Task: find the pressure that brings the mean nearest-neighbour distance of Ta2NbVC3 (R3m) to 2.141 Å (tolerance 0.001 Å). Method: PBEsol, program: VASP 6.6.1. Only the following settings are available for calculation: 0, 5, 10 and 15 GPa.

The first run, at 5 GPa, gives 2.131 Å. The last result is too low, and pressure usually brings the atoms closer together. Accordingly, 0 GPa is tried next. It yields 2.141 Å. The deviation from the target 2.141 Å is within the tolerance. The search ends here.